# Selection among crystals that contain nitrogen by density of states near the Fermi level

Which of the 9 crystals that contain nitrogen has a density of states near the Fermi level of 0.508 states/eV per atom, to within 0.010 states/eV per atom? Calculations with PBE in VASP answer this, taking one candidate at a time. The volume per atom of each candidate is known from earlier calculations and is listed below.

| candidate | structure | volume per atom (Å³) |
|---|---|---|
| YInAs2N4 | P-4m2 | 13.4 |
| Ta3WC2N2 | Cm | 11.0 |
| BaMg2N2 | P2/m | 18.5 |
| AlIn4As3N2 | R3m | 22.5 |
| Zr3CN2 | Immm | 12.5 |
| Nb2RuN3 | I4/mmm | 10.7 |
| Zr3TiN4 | P4/mmm | 11.6 |
| ZrTi3N4 | C2/m | 10.3 |
| FeN | zinc blende | 9.5 |

For crystals that contain nitrogen, earlier results indicate that the density of states near the Fermi level is mostly lower where the volume per atom is larger. The search uses this as a guide.

Zr3CN2 is calculated first. Its density of states near the Fermi level is 0.294 states/eV per atom.

The value is below the target, which calls for a smaller volume per atom. FeN, at 9.5 Å³, gives 0.652 states/eV per atom.

A linear estimate gives about 10.7 Å³ for the volume per atom required. Among the candidates not yet calculated, Nb2RuN3 is closest at 10.7 Å³. Its result is 0.505 states/eV per atom.

With this result the crystal matches the target of 0.508 states/eV per atom within the tolerance, and the search stops.